## Tuning the lattice parameter c of Ba4Ti3O10 (Cmce) through the pressure

Aim: find the pressure at which Ba4Ti3O10 (Cmce) has a lattice parameter c of 29.35 Å, within 0.03 Å, using PET-OMat-S in UPET. The only available settings are 0, 3, 6 and 9 GPa.

Starting at 0 GPa gives 29.54 Å.

The current result is too high. This points to 3 GPa, because pressure usually shortens the lattice parameters, and the run at 3 GPa gives 29.33 Å. With this result inside the tolerance, the search is complete.